For TaNbCN (Cm), the aim is a Fermi velocity of 3.30 ×10⁵ m/s, within 0.01 ×10⁵ m/s. The strain along [100] under uniaxial stress is varied, and each setting is calculated with optB88-vdW in CP2K 2026.2. Calculations are available only at -2.4, -1.2, 0, +1.2 and +2.4 %.

Starting at 0 %, the calculation returns 3.35 ×10⁵ m/s. The result lies above the target. A single run gives no direction, so the next run is at -1.2 %. This yields 3.38 ×10⁵ m/s.

The last two runs define a straight line that meets the target at roughly +2.0 %. The setting +2.4 % lies closest to this. It gives 3.31 ×10⁵ m/s. This lies within the tolerance of the target, and the search ends.